Minimum direct gap of GeSe (single layer) as a function of strain along the line at right angles to a shortest lattice vector under uniaxial stress

The question is this. At what strain along the line at right angles to a shortest lattice vector under uniaxial stress does the minimum direct gap of GeSe (single layer) reach 0.889 eV, within 0.007 eV? We answer it with LDA calculations in PySCF 2.15.1. Before these calculations, each crystal structure had been relaxed with PBEsol. Bear in mind that the runs are limited to -2, -1, 0, +1 and +2 %.

At 0 %, the starting point, the value is 0.849 eV. That is too low. One run cannot show which way to go, so we try a second setting, at −2 %. It gives 0.768 eV. A straight line through the last two runs reaches the target at about +1.0 %. The nearest setting available is +1 %. It gives 0.886 eV. That is close enough to 0.889 eV. The search stops after three runs.

All of these runs are collected in the following table. They appear in the order they were carried out.

```
strain (%)  minimum direct gap (eV)
0                             0.849
−2                            0.768
1                             0.886
```